Screening crystals that contain aluminium for a target elastic constant C11

Using PET-OMat-S+D3(BJ) in UPET, we calculate the elastic constant C11 of 11 crystals that contain aluminium in sequence until one reaches 383.5 GPa within 10.0 GPa.

Previous calculations provide the following values of formation energy for the candidates:

```
candidate       structure  formation energy (eV/atom)
Al2Ga4Sb3As3         P3m1                     -0.1846
AlIn3Sb3P             R3m                     -0.0628
Al3Ga5Te2Se3S3       P3m1                     -0.5618
Al2SeS                R3m                     -0.7727
Sc2Al3InN6           P31m                     -1.2743
Sc2AlInN4            R-3m                     -1.2994
Sc2AlIn2N5            R3m                     -1.0120
Al2TeSe             P-6m2                     -0.4361
Al2CuAgTe4          I-42m                     -0.2425
Al2SeS             P6_3mc                     -0.7725
Al4Sb2AsP           I-42m                     -0.2314
```

Earlier results for crystals that contain aluminium show that a higher formation energy mostly goes with a lower elastic constant C11, which guides the choice of candidates.

First, Al2TeSe is calculated, yielding 80.5 GPa.

This is too low, so a crystal with a lower formation energy follows: Sc2Al3InN6, with -1.2743 eV/atom. It gives 253.4 GPa.

To raise the result, the search moves to a lower formation energy with Sc2AlInN4 (-1.2994 eV/atom), which gives 384.7 GPa.

This is the crystal sought, and the search ends after three runs.